This memo records a search among 10 crystals that contain tungsten for a formation energy of 2.0149 eV/atom within 0.0500 eV/atom, calculating one candidate at a time with r2SCAN in GPAW.

Candidate mean nearest-neighbour distances from earlier calculations are tabulated below.

| candidate | mean nearest-neighbour distance (Å) |
|---|---|
| NbWSi2C4 (P3m1) | 1.94 |
| Ti2WMoCN (Imm2) | 2.04 |
| HfWN2 (P-3m1) | 2.22 |
| K3W (Fm-3m) | 3.68 |
| VW2Si4Ge2 (C2/m) | 2.59 |
| Cu5W (P6_322) | 2.57 |
| Ir3WO8 (P2/m) | 1.96 |
| TiVW2Se8 (Cmm2) | 2.45 |
| HfW (P4/mmm) | 2.82 |
| NbW (R-3m) | 2.80 |

Earlier results for crystals that contain tungsten show that a larger mean nearest-neighbour distance mostly goes with a higher formation energy. This guides the choice among crystals that contain tungsten.

The first candidate is HfW, with a formation energy of 0.3758 eV/atom. The last value is too low. Moving to a larger mean nearest-neighbour distance, the next candidate is K3W, with 3.68 Å. It gives 2.0317 eV/atom. This is the crystal sought, and the search ends.